For Na2MgSn (P6_3/mmc), the biaxial strain in the (0001) plane was sought at which the density equalled 2.648 g/cm³ to within 0.010 g/cm³. All runs used PET-OMat-S in UPET. Only the settings -3, -1.5, 0, +1.5 and +3 % were available for runs.

The starting point was 0 %. The result was 2.794 g/cm³. It was known that stretching a crystal usually lowers its density. As the current value was too high, the search moved to +3 %, which gave 2.655 g/cm³. This satisfied the target value, 2.648 g/cm³, within the tolerance. The search was stopped after two runs.